### Li2Se (antifluorite): locating the share of Li replaced by Na that yields a chosen electronic permittivity

For Li2Se (antifluorite), the share of Li replaced by Na is sought at which the electronic permittivity equals 3.93 to within 0.02. The electronic permittivity is calculated with PBE using the unnamed plane-wave code. No settings other than 0, 37.5, 50, 87.5 and 100 % could be computed in this series.

At 87.5 %, the result was 3.96. As the value is too high and the direction is not yet known, a second point was calculated at 100 %. The result was 3.92. The target is thus met within the tolerance, and the search concludes. Interpolating between the runs, exactly 3.93 would be reached at about 96.9 %.